Among 8 crystals that contain cobalt, which one comes to a band gap on the k-point mesh of 1.5 eV, within 0.1 eV? To find out, PBE+U calculations are run in VASP 6.6.1, one crystal at a time. A gap below 0.1 eV counts as zero.

The table below collects the formation energy for every candidate, as found in earlier calculations.

<table>
<tr><th>candidate</th><th>structure</th><th>formation energy (eV/atom)</th></tr>
<tr><td>CrCoCuO4</td><td>Cmcm</td><td>-1.375</td></tr>
<tr><td>Rb2CoC2O6</td><td>Fdd2</td><td>-1.913</td></tr>
<tr><td>KTbCo2F8</td><td>I422</td><td>-3.137</td></tr>
<tr><td>K4CoO3</td><td>Cc</td><td>-1.398</td></tr>
<tr><td>FeCoP2O8</td><td>P2_1/m</td><td>-2.208</td></tr>
<tr><td>CsRb2Co3F9</td><td>C2</td><td>-2.632</td></tr>
<tr><td>Na4CoCuF8</td><td>I4/mcm</td><td>-2.537</td></tr>
<tr><td>Co2Ag2O3</td><td>P2_1/c</td><td>-0.756</td></tr>
</table>

The choice is guided by a trend seen earlier for crystals that contain cobalt. Those with a higher formation energy mostly show a smaller band gap on the k-point mesh.

1. Candidate 1 is Rb2CoC2O6. The calculation gives 2.5 eV.
2. Too high, so a higher formation energy is wanted next. CrCoCuO4, with -1.375 eV/atom, gives 0.0 eV.
3. Too low, so a lower formation energy is wanted next. K4CoO3, with -1.398 eV/atom, gives 1.1 eV.

The runs are finished, with no crystal reaching the target. The search rule and the results collected so far suggest a formation energy between -1.913 eV/atom and -1.398 eV/atom. Among the candidates not yet tried, none falls between these two values. The best result came from K4CoO3, at 1.1 eV.